The task is to find the pressure at which CeO2 (fluorite) has a mean nearest-neighbour distance of 2.340 Å, to within 0.001 Å. The answer is sought through rev-vdW-DF2 calculations in CP2K. The available runs are limited to the settings 0, 2, 4 and 6 GPa.

The first calculation, at 0 GPa, yields 2.366 Å. The value so far is too high. Since pressure usually brings the atoms closer together, the next setting is 2 GPa, which gives 2.357 Å. Drawing a straight line through the two latest results gives roughly 5.8 GPa. The run is made at 6 GPa, the nearest available, and returns 2.340 Å. This falls within the tolerance of the target, so the search ends.